To find which of 13 crystals of four elements reaches an effective electron mass of 0.90 mₑ within 0.03 mₑ, the effective electron mass is calculated for one candidate after another with PBE in CP2K.

The minimum direct gap of each candidate is known from previous calculations:

```
candidate            minimum direct gap (eV)
Zr2HfSiO8 (Amm2)                         3.6
BaSi3GeO9 (P-6c2)                        4.1
YAlIn2N4 (I-42m)                         1.4
Sc2HfPbO6 (Pmn2_1)                       3.1
CaHf2PbO6 (Pmm2)                         3.2
MgCdGe2O6 (R3)                           2.1
LiZn3SbO6 (R-3c)                         1.2
KLiNb2O6 (R3)                            2.7
LaLu2YO6 (P-3m1)                         3.2
BaPb3Se2S2 (R-3m)                        0.9
Cs2TaNbO6 (P4/mmm)                       1.4
La2LuInO6 (R3)                           3.5
Ba2SrHf3O9 (P4/mmm)                      4.0
```

In earlier results for crystals of four elements, the effective electron mass is mostly larger when the minimum direct gap is larger. This is used to choose the next candidate.

For Sc2HfPbO6, the first candidate, the effective electron mass comes out as 2.94 mₑ.

The result exceeds the target. Next is a crystal with a smaller minimum direct gap, BaPb3Se2S2 (0.9 eV), which gives 0.20 mₑ.

The result falls short of the target. Next is a crystal with a larger minimum direct gap, MgCdGe2O6 (2.1 eV), which gives 0.23 mₑ.

Since the value is below the target, a candidate with a larger minimum direct gap follows: KLiNb2O6, at 2.7 eV. Result: 0.89 mₑ.

This is the crystal that was looked for, after four runs.